We calculate the uniaxial stress of Ti4CN (I-4m2) with PBEsol in GPAW at several values of the strain along [100] under uniaxial stress until it equals 3.175 GPa within 0.800 GPa. The available settings are -2, -1, +1 and +2 %, and no others.

Start at -2 %, which gives -8.383 GPa. More stretching needs more tensile stress. With the value too low, the search moves to +1 %, which gives 3.583 GPa. This matches 3.175 GPa within the tolerance. The search ends after two runs.